# Choosing the share of Sc replaced by Ga at which Sc3AlN4 (C2/m) attains a required formation energy

This section looks for the share of Sc replaced by Ga at which the formation energy of Sc3AlN4 (C2/m) comes to -0.68 eV/atom (to within 0.07 eV/atom). The calculations use PBE in the unnamed code. Calculations can be run only at the following settings: 0, 33.3, 66.7 and 100 %.

We begin at 100 %, which gives -0.25 eV/atom. With the first setting already at the limit of the range and its result too high, every remaining candidate lies on one side. Next in line is 33.3 %, with a result of -1.16 eV/atom. A linear estimate from the last two runs puts the target at roughly 68 %. We therefore run at 66.7 %, the closest available setting, and obtain -0.71 eV/atom. Since this is close enough to -0.68 eV/atom, the search ends at this point.